Matching a required transverse strain of NaNbO3 (R3c) through the strain along [0001] under uniaxial stress

For NaNbO3 (R3c), the strain along [0001] under uniaxial stress was varied to bring the transverse strain to -0.16 %, within 0.03 %. Each run was a PBE calculation in VASP. Calculations could be done only for the settings -1.5, -0.75, +0.75 and +1.5 %, and no values between or beyond these were available.

I started at +1.5 %, which gave -0.32 %.

At this point the value was too low. From physics, a crystal that is stretched in one direction usually shrinks across it. Following this, -0.75 % was run next and gave 0.17 %.

A linear estimate from the last two runs put the target at about +0.77 %. The closest setting available was +0.75 %, and the run there gave -0.16 %.

Since this lay within the tolerance, no further runs were needed, and three runs had been made in total.